We seek, among 12 crystals that contain zinc, a crystal with an effective hole mass of 0.583 mₑ. A deviation of 0.030 mₑ is accepted. Each candidate is calculated separately with mBJ, using VASP. The structures used here come from an earlier relaxation with r2SCAN. Earlier calculations give the band gap for every candidate. The following table lists them.

| candidate | structure | band gap (eV) |
|---|---|---|
| Zn3Te2S | Cmc2_1 | 2.790 |
| Sc4MnZnSe8 | F-43m | 1.085 |
| Zn2CdO3 | R3 | 1.966 |
| MgZn2CdO4 | Pm | 2.518 |
| ZnCdSn2As2P2 | P1 | 0.906 |
| Mg3Zn5O8 | Pm | 3.095 |
| Mg2ZnO3 | P-6m2 | 3.880 |
| MgZn3Cd2O6 | Cm | 2.241 |
| Zn3HgSeS3 | R3m | 2.243 |
| MgZn2CdO4 | P1 | 2.662 |
| MgZn5Cd2O8 | Pm | 2.163 |
| Sr2ZnP2 | I4/mmm | 1.213 |

Among crystals that contain zinc, a larger band gap mostly goes with a larger effective hole mass. We use this to guide the search.

We begin with Mg3Zn5O8. The result is 1.305 mₑ. This is too high. The next candidate should have a smaller band gap. We take Zn2CdO3, with a band gap of 1.966 eV. It gives 0.960 mₑ. The value is too high. A smaller band gap is called for, so Sr2ZnP2 comes next (1.213 eV). The result is 0.505 mₑ. This search closes without a result after three runs. Its guiding rule and the values found so far point to a band gap above 1.213 eV and below 1.966 eV. No candidate left untried lies in that window. The best approach was 0.505 mₑ, for Sr2ZnP2.